## HfSe2 (CdI2 type): the mean nearest-neighbour distance as a function of the strain along [11-20] under uniaxial stress

This search looks for the strain along [11-20] under uniaxial stress at which the mean nearest-neighbour distance of HfSe2 (CdI2 type) equals 2.6761 Å, with a tolerance of 0.0004 Å. The calculations are done with rev-vdW-DF2 in Quantum ESPRESSO. Only the settings -1.5, -1, -0.5 and 0 % can be computed.

Run one is made at 0 % and gives 2.6788 Å. It is established that stretching a crystal usually moves its atoms apart. With the value so far too high, the search continues at -0.5 %. The result is 2.6759 Å. The search ends here, after two runs. The result is within the tolerance.